For Pb (fcc), we searched for the pressure that brings the Debye temperature to 116.31 K, allowing a deviation of 0.60 K, using PBEsol as implemented in Quantum ESPRESSO. Runs are available at 0, 1, 2 and 4 GPa and at no other settings.

A first run at 0 GPa returns 112.61 K. Because the first run was already at a limit of the range and came out too low, the remaining choices all fall on one side. 1 GPa was next in line and produced 116.15 K. This is within the tolerance of the target value, so the search ends here after two runs.